Which of 8 crystals that contain gallium has a band gap of 0.40 eV within 0.02 eV is determined by LDA calculations in SIESTA, one candidate at a time. Structural relaxation preceded these calculations and was done with r2SCAN. The table lists the known mean atomic mass of every candidate.

```
candidate     structure  mean atomic mass (u)
Al5Ga3Sb4As4         Cm                    71
GaTlSe2          I4/mcm                   108
AlGaAg2O4         P-3m1                    47
Ta4GaTe4Se4       F-43m                   125
ScZrGa2Ge2         Amm2                    70
Ga3In5Ni4         P-43m                    85
Ga4In4As3P5        Amm2                    70
Ga5InAs6           P3m1                    76
```

The choice is guided by earlier results for crystals that contain gallium: where the mean atomic mass is higher, the band gap is mostly smaller. The first candidate is Ta4GaTe4Se4, with a band gap of 0.00 eV. This is too low, so a crystal with a lower mean atomic mass is next: GaTlSe2, at 108 u. It gives 0.40 eV. This crystal satisfies the target within tolerance and is the one sought.